The aim is to find the biaxial strain in the (11-20) plane that gives Hf4C3N (R-3m) a strain normal to the plane of 1.3 %, to within 0.1 %. Runs with PET-OMat-S in UPET settle the question. Runs are available only at the following settings: -2.4, -1.2, +1.2 and +2.4 %.

The search starts at +1.2 %, which gives −0.6 %. At this point the value is too low. We know that a crystal that is stretched in a plane usually gets thinner across it. Following that, the next choice is −1.2 %, and the result is 0.6 %.

From a straight line through the two latest results, the target should be reached at roughly −2.6 %. At −2.4 %, the nearest setting available, the result is 1.3 %. That falls within the tolerance, which completes the search in three runs.